Which of 13 crystals of four elements has an effective electron mass of 0.29 mₑ, within 0.04 mₑ? The effective electron mass is calculated with r2SCAN in VASP, one candidate at a time.

Candidates and their minimum direct gap, known from earlier calculations:

```
candidate            minimum direct gap (eV)
MgPbSeS (P3m1)                           2.0
ZnInAsTe (R3m)                           0.6
Rb4Ni3Pd3S8 (C2)                         1.2
Ga4SbAs2P (P-42m)                        0.5
TiCd2SnO6 (R3)                           2.9
AlGaIn4P6 (Cm)                           1.4
CaCu2GeTe4 (I-42m)                       0.9
BaAl2SnO6 (R32)                          0.8
NaIn3Sb2Te2 (P-4m2)                      0.5
Mg3Zn2Hg3S8 (C2/m)                       1.9
MgZnCd2S4 (Cm)                           2.2
LaMnAsO (P4/nmm)                         1.3
ZnCd3Te2Se2 (Cm)                         1.0
```

The choice is guided by earlier results for crystals of four elements: where the minimum direct gap is larger, the effective electron mass is mostly larger as well.

The first candidate is LaMnAsO. Its effective electron mass comes out at 7.96 mₑ. That is too high, so a crystal with a smaller minimum direct gap is next: NaIn3Sb2Te2, at 0.5 eV. It gives 0.07 mₑ. To bring the value up, ZnInAsTe follows, whose minimum direct gap of 0.6 eV is larger. Result: 0.05 mₑ. ZnInAsTe goes the wrong way despite its minimum direct gap. Other factors count too, and the search continues. To bring the value up, CaCu2GeTe4 follows, whose minimum direct gap of 0.9 eV is larger. Result: 0.52 mₑ. On a straight line through the last two points, the target lies near a minimum direct gap of 0.8 eV. BaAl2SnO6 (0.8 eV) is nearest and yields 0.28 mₑ. This is the crystal the search was for, and no further candidate is checked.